### On the band gap of crystals that contain aluminium and the search for a target value

The aim is to find, among 10 crystals that contain aluminium, a crystal whose band gap equals 5.9 eV to within 0.2 eV. Candidates are evaluated successively by PBE calculations with GPAW. Prior to these calculations, all structures had been relaxed using PBEsol. The candidates and their known mean atomic mass are listed as follows.

| candidate | structure | mean atomic mass (u) |
|---|---|---|
| AlPO4 | P3_221 | 20 |
| Li3Al2Sb2 | C2/m | 45 |
| Al2Ga3AsP4 | Cm | 46 |
| AlBAsN | Pmm2 | 32 |
| Zn3AlGa2In3O12 | Cm | 43 |
| AlRuSb2O6 | C2/m | 47 |
| AlAgSeS | I2_12_12_1 | 61 |
| Y2AlGaO6 | R3 | 37 |
| Al2O3 | Pbcn | 20 |
| Al3Ga3Bi2N4 | Cm | 64 |

For crystals that contain aluminium, prior data suggest that the mean atomic mass and the band gap move in opposite directions: a higher mean atomic mass mostly coincides with a smaller band gap. This relation is used to guide the search.

The search starts with AlAgSeS, which gives 1.6 eV.

The result being too low, the search proceeds to Y2AlGaO6, whose mean atomic mass of 37 u is lower. It returns 5.1 eV.

From a straight line through the last two results, a mean atomic mass of about 32 u is expected to meet the target. The remaining candidate nearest to this is AlBAsN, at 32 u, giving 0.0 eV.

The result for AlBAsN moved away from the target, contrary to the rule of thumb, indicating that the mean atomic mass is not the only factor. The search continues. With the result too low, AlPO4 is selected for its lower mean atomic mass (20 u). Its calculated value is 5.8 eV.

With this result, the desired crystal has been found after four runs in total.